Calculations with PBEsol, performed in VASP, are used to determine the biaxial strain in the (110) plane at which GaP (zinc blende) attains a density of 4.23 g/cm³, within 0.01 g/cm³. Results may be obtained at -1, 0, +1 and +2 %, but not at intermediate or other settings.

Starting at +1 %, the calculation gives 4.10 g/cm³. At this stage the result was too low. It is known that stretching a crystal usually lowers its density. Accordingly, the search moved to 0 %, where the calculated value was 4.17 g/cm³. Drawing a straight line through the two latest results gives about -0.9 % for the target. The run is made at -1 %, the nearest available setting, and yields 4.23 g/cm³. This satisfies the tolerance. In total the search comprised three runs.